How to screen crystals that contain titanium for a target bulk modulus

In this example, the question is which of 12 crystals that contain titanium has a bulk modulus of 142.31 GPa, within 5.00 GPa. We calculate the bulk modulus for one candidate at a time, using PET-OMAD-S in UPET.

From earlier calculations we already know the formation energy of each candidate. The table lists them.

<table>
<tr><th>candidate</th><th>formation energy (eV/atom)</th></tr>
<tr><td>HfTi2B6 (R-3m)</td><td>-1.080</td></tr>
<tr><td>TiWN (Cm)</td><td>-1.006</td></tr>
<tr><td>Ti2PtMoSi4 (Pm)</td><td>-0.548</td></tr>
<tr><td>TiMo3 (R-3m)</td><td>-0.117</td></tr>
<tr><td>HfTi2TaSi4 (Pm)</td><td>-0.792</td></tr>
<tr><td>TiNbAl4Cu2 (P-4m2)</td><td>-0.222</td></tr>
<tr><td>Ti3Ga (P6_3/mmc)</td><td>-0.351</td></tr>
<tr><td>Ti2NbVPdSi3 (Pmmm)</td><td>-0.549</td></tr>
<tr><td>ZrHfTi2Si4 (Pmmm)</td><td>-0.573</td></tr>
<tr><td>TiAlAu2 (Heusler)</td><td>-0.479</td></tr>
<tr><td>Zr2TiTaSi8 (Amm2)</td><td>-0.651</td></tr>
<tr><td>HfTiCN (Cm)</td><td>-1.481</td></tr>
</table>

For crystals that contain titanium, earlier results show a common pattern: when the formation energy is higher, the bulk modulus is mostly lower. Let's use that to pick candidates. As a first try, TiNbAl4Cu2 gives 128.39 GPa. That falls short, so the next candidate is TiAlAu2, with a lower formation energy of -0.479 eV/atom. Its result is 142.96 GPa. That value is close enough to the target of 142.31 GPa, and this crystal is the one the search was after. It took two runs.